Here we search for the biaxial strain in the (010) plane that gives CuWO4 (P-1) a density of 7.8 g/cm³, within 0.1 g/cm³, using CHGNet 0.3.0+D3(BJ) in the chgnet package. Only the settings -1.5, 0, +1.5 and +3 % are available for runs.

A first run at 0 % gives 7.6 g/cm³. The value is too low. Since stretching a crystal usually lowers its density, the next setting to try is -1.5 %, which gives 7.8 g/cm³. The result is within the tolerance, so no more runs are needed. The search took two runs.